Candidates: 10 crystals of two elements. Target maximum zone-centre phonon frequency without LO shift 587.0 cm⁻¹ ± 20.0 cm⁻¹. One calculation per candidate, MACE-MPA-0, MACE 0.3.16.

Mean nearest-neighbour distance for each candidate, from earlier calculations:

| candidate | mean nearest-neighbour distance (Å) |
|---|---|
| PbO2 (rutile) | 2.203 |
| Ag4Sn (Ccce) | 2.827 |
| TiO2 (P4_2/mnm) | 1.960 |
| MgAl3 (Cmmm) | 2.892 |
| CaEu (WC type) | 3.910 |
| Cu2O (Pn-3m) | 1.858 |
| In2S3 (R-3c) | 2.578 |
| FeTe2 (Pa-3) | 2.577 |
| Li3As (P6_3/mmc) | 2.556 |
| AlMo (Cmmm) | 2.698 |

For crystals of two elements, earlier results give a trend: where the mean nearest-neighbour distance is larger, the maximum zone-centre phonon frequency without LO shift is mostly lower. The choice of candidates follows this.

First candidate: Ag4Sn. Maximum zone-centre phonon frequency without LO shift: 161.0 cm⁻¹.

Below target, so smaller mean nearest-neighbour distance next: TiO2, mean nearest-neighbour distance 1.960 Å, gives 760.8 cm⁻¹.

From the last two results, linearly, target at mean nearest-neighbour distance ≈ 2.211 Å. PbO2 comes closest with 2.203 Å and gives 600.2 cm⁻¹.

PbO2: 600.2 cm⁻¹. Meets 587.0 cm⁻¹. Done after three runs.